To find out at which biaxial strain in the (001) plane the density of AlInAs2 (P-4m2) equals 4.735 g/cm³ within 0.004 g/cm³, a series of PBE+D4 runs was made in VASP. We only have calculations at 0, +0.75, +1.5 and +2.25 %, so those are the settings to choose from.

The first run, at +1.5 %, gives 4.703 g/cm³.

So far the result is too low. We know that stretching a crystal usually lowers its density, so the search moves to +0.75 %. That run gives 4.732 g/cm³.

This is close enough to the target of 4.735 g/cm³, and the search ends after two runs.